# Identifying a crystal among crystals of two elements with a required density of states near the Fermi level

Which of 12 crystals of two elements has a density of states near the Fermi level of 0.91 states/eV per atom, within 0.03 states/eV per atom? The density of states near the Fermi level is calculated for one candidate at a time with PBE+D3 in VASP. Earlier calculations provide the volume per atom for every candidate, as given in the following table.

| candidate | structure | volume per atom (Å³) |
|---|---|---|
| Sr3Cd | Fm-3m | 40.34 |
| Li3Pb | Fm-3m | 17.74 |
| NaAs | P4/mmm | 19.48 |
| CaTl3 | Cu3Au type | 27.89 |
| BP | NiAs type | 10.08 |
| LaS | rock salt | 24.73 |
| InAu | rock salt | 22.55 |
| SbO2 | fluorite | 12.24 |
| RbBi | P4/mmm | 36.45 |
| BP | rock salt | 9.87 |
| Sr3Ca | Cu3Au type | 50.46 |
| InTe | rock salt | 30.27 |

For crystals of two elements, previous results indicate that the density of states near the Fermi level is mostly higher where the volume per atom is larger. The choice of candidates is guided accordingly.

1. The first candidate is Sr3Ca, with a density of states near the Fermi level of 1.22 states/eV per atom.
2. The last value being too high, RbBi follows, with a smaller volume per atom of 36.45 Å³. It returns 0.41 states/eV per atom.
3. From the last two results, a straight line indicates a volume per atom of roughly 45.10 Å³. Sr3Cd, whose volume per atom of 40.34 Å³ is nearest among those left, gives 0.93 states/eV per atom.

This is the crystal that was sought, and the search ends here.